### Search for the thickness of a film with (110) faces that gives AlP (zinc blende) a target band gap

At which thickness of a film with (110) faces does AlP (zinc blende) have a band gap of 2.93 eV? A deviation of up to 0.06 eV is accepted. The search uses r2SCAN0 calculations run in the unnamed code. Structures were not relaxed in this step. They had been relaxed beforehand with PBEsol. Calculations can be performed at 3.9, 7.7, 11.6 and 15.5 Å and at no other setting.

Run 1: 11.6 Å. Result: 2.81 eV. This is below the target. A second point is needed to see the trend. It is taken at 3.9 Å and gives 3.93 eV. Between 3.9 Å and 11.6 Å the result crosses the target. The run at 7.7 Å falls in this interval. It yields 2.97 eV. The condition is fulfilled. No further runs are needed.